The question here concerns Ti3WSi4 (Pmm2): what biaxial strain in the (001) plane brings its volume per atom to 14.851 Å³, give or take 0.010 Å³? Calculations with PBE, carried out in VASP, provide the answer. In answering it, we can draw only on calculations at -1, -0.5, 0, +0.5 and +1 %, the settings at which runs are possible.

The first run, at 0 %, gives 14.917 Å³. The result up to this point is too high. It is known that stretching a crystal usually gives it more volume, so the setting has to be shifted accordingly, and with -0.5 % the calculation gives 14.848 Å³. This meets the target of 14.851 Å³ within the tolerance, and so the search is finished. The runs, interpolated, put the setting for exactly 14.851 Å³ at approximately -0.478 %.